Sought is the biaxial strain in the (001) plane at which Li4BrCl3 (C2/m) has a minimum direct gap of 5.42 eV, within 0.01 eV. Calculations with PBEsol in Quantum ESPRESSO 7.5 are used. Only -1.5, 0, +1.5 and +3 % are supported as settings for new runs.

At 0 %, a value of 5.49 eV is obtained. This is too high, and the direction is not yet known, so a second run is made at -1.5 %. It gives 5.54 eV. From a straight line through the last two results, the target is expected at about +2.1 %. The run at +1.5 %, the nearest possible, gives 5.42 eV. With this, 5.42 eV is matched within the tolerance after three runs, and the search is closed.